Here the candidates are 12 crystals that contain zinc, and the target is a density of 5.306 g/cm³ within 0.100 g/cm³. We compute it with PBEsol in the unnamed plane-wave code for one crystal at a time.

The mean atomic mass is already known for every candidate and is listed below.

```
candidate           mean atomic mass (u)
Zn5Cd2Se7 (R3m)                       79
NaScZn4As4 (P2/m)                     63
ZnHgTeSe (P3m1)                      118
MgZn3O4 (P-4m2)                       36
BaZn2Ni (R3m)                         82
ZnCd2Te3 (P3m1)                      112
DyZnTl (P6_3/mmc)                    144
Zn2AlAgTe4 (I-42m)                    97
Sr2MgZnF8 (P4/mmm)                    35
Zn3CdTe2Se2 (P3m1)                    90
ZnCdHgTe3 (Imm2)                     127
ZnCu2GeS4 (I-42m)                     49
```

Previous results for crystals that contain zinc indicate that the density is mostly higher when the mean atomic mass is higher. That helps us choose among the candidates.

1. For ZnCd2Te3, the first crystal we calculate, the density is 5.816 g/cm³.
2. That is too high, so the next candidate has a lower mean atomic mass: Zn2AlAgTe4, with 97 u. It gives 5.575 g/cm³.
3. Drawing a straight line through the last two results, we expect the target at a mean atomic mass of roughly 80 u. We take Zn5Cd2Se7 (79 u) and obtain 5.476 g/cm³.
4. The linear estimate through the last two points is a mean atomic mass of about 48 u. We calculate ZnCu2GeS4, whose mean atomic mass of 49 u is closest, and get 4.492 g/cm³.
5. As the value falls short of the target, the next candidate is chosen with a higher mean atomic mass. This is NaScZn4As4 (63 u), which yields 5.475 g/cm³.

So the search finds nothing. Taken together, the results and the search rule say the mean atomic mass of the wanted crystal should lie between 49 u and 63 u. When we check the candidates still left, none lies in that range. For the record, the best result was 5.475 g/cm³, for NaScZn4As4.